The aim is to identify which of 12 crystals of three elements has a formation energy of −2.81 eV/atom within 0.10 eV/atom. Candidates are calculated one after another with PBE+U in VASP.

The mean atomic mass of each candidate is already known and is listed in the following table.

| candidate | structure | mean atomic mass (u) |
|---|---|---|
| Sr2GdAs6 | P2_1/c | 87 |
| GdTl6Fe6 | Immm | 132 |
| Sr3Mn2O6 | R-3c | 43 |
| Fe2B2O5 | P-1 | 24 |
| CaCo2O4 | Pnma | 32 |
| MnWO5 | P4/n | 46 |
| Gd3Rh5B2 | P4/mbm | 101 |
| Ba3CrO5 | I4/mcm | 60 |
| GdEr4Zn5 | P4/mmm | 115 |
| Gd2Pt2Ge | Fdd2 | 155 |
| Na5Cr2F13 | C2/m | 23 |
| Mn2RuO4 | Cmce | 39 |

Earlier results for crystals of three elements show that those with a higher mean atomic mass mostly have a higher formation energy. This is used to guide the choice of candidates.

A first calculation is made for Gd3Rh5B2, yielding −0.69 eV/atom. This result is above the target, so a crystal with a lower mean atomic mass is taken next: Na5Cr2F13, whose mean atomic mass is 23 u. It gives −2.85 eV/atom. With this result inside the tolerance, the crystal is identified as the one sought, after two runs.